# Screening of crystals of space group Pnma for formation energy

This memo describes a search among 10 crystals of space group Pnma for one with a formation energy of -2.31 eV/atom, within 0.07 eV/atom. Candidates are calculated one by one with PBE+U in VASP. Each candidate is listed below together with its known mean atomic mass.

| candidate | mean atomic mass (u) |
|---|---|
| EuSc2PdSi3 | 61.8 |
| GdAlRh | 95.7 |
| SrGdCuSe3 | 90.9 |
| NdEuZn2Rh2 | 105.5 |
| EuPtSb | 156.3 |
| NaVGeO4 | 30.1 |
| GdAlO3 | 46.4 |
| MnReO5 | 45.9 |
| RbCoSiO4 | 33.8 |
| Eu2MoB2 | 84.3 |

Earlier results for crystals of space group Pnma show that those with a higher mean atomic mass mostly have a higher formation energy. This guides the choice of the next candidate.

A first calculation, for MnReO5, gives -1.82 eV/atom. The result lies above the target, so NaVGeO4 is taken next because of its lower mean atomic mass of 30.1 u. It gives -2.26 eV/atom. This crystal meets the target of -2.31 eV/atom within the tolerance and is the one sought.